Which of 8 crystals that contain nickel has a volume per atom of 14.1 Å³, within 0.2 Å³? The volume per atom is calculated for one candidate at a time, with PBE in VASP. The mean atomic mass is already known for each candidate and is listed below.

\begin{tabular}{lr}
\hline
candidate & mean atomic mass (u) \\
\hline
LaZnNi12 (Fm-3c) & 64.90 \\
Ni3Pd2 (I4/mmm) & 77.78 \\
LaMg2NiCu8 (P6\_3/mmc) & 62.88 \\
TiTa2Ni3 (P-3) & 97.64 \\
Ta3Ni (Cu3Au type) & 150.39 \\
NbNiC (Pmma) & 54.54 \\
MgNi2O4 (spinel) & 29.38 \\
Ti2Ni2Si3Ge (Pm) & 46.25 \\
\hline
\end{tabular}

For crystals that contain nickel, earlier results indicate that a higher mean atomic mass mostly goes with a larger volume per atom, and the choice of candidates is guided by this.

The calculation for Ni3Pd2, the first candidate, yields 12.8 Å³. Since the value lies below the target, TiTa2Ni3 follows, with its higher mean atomic mass of 97.64 u. It yields 14.1 Å³. The result falls within the tolerance, and the search among the crystals stops here after two runs.